## Setting the biaxial strain in the (10-10) plane for a target volume per atom in SiGe5N8 (R-3m)

The task is to find the biaxial strain in the (10-10) plane at which SiGe5N8 (R-3m) has a volume per atom of 9.57 Å³, within 0.03 Å³. Calculations with MACE-MPA-0, run in MACE, provide the answer. The available runs cover -2, -1, 0, +1 and +2 % and nothing in between.

At 0 %, the first calculation yields 9.89 Å³.

The value so far is too high. Since stretching a crystal usually gives it more volume, the next setting to try is -1 %, which gives 9.74 Å³.

The last two results, joined by a straight line, suggest about -2.1 %. At -2 %, the nearest setting on offer, the value is 9.59 Å³.

With the target reached within the tolerance, no further runs are needed. In total the search took three runs.